I looked for the biaxial strain in its plane at which GeSe (single layer) has a minimum direct gap of 0.89 eV, allowing 0.01 eV either way, using PBEsol in FLEUR MaX-R8.1. Runs are possible only at the following settings: -0.8, 0, +0.8 and +1.6 %.

The first run, at +1.6 %, gave 1.02 eV.

With the extreme setting of the first run giving too high a result, every remaining candidate lay on a single side of it. Of these, 0 % was tried next, and the calculation returned 0.89 eV. As this is within the tolerance, no further runs were needed. The search took two runs in total.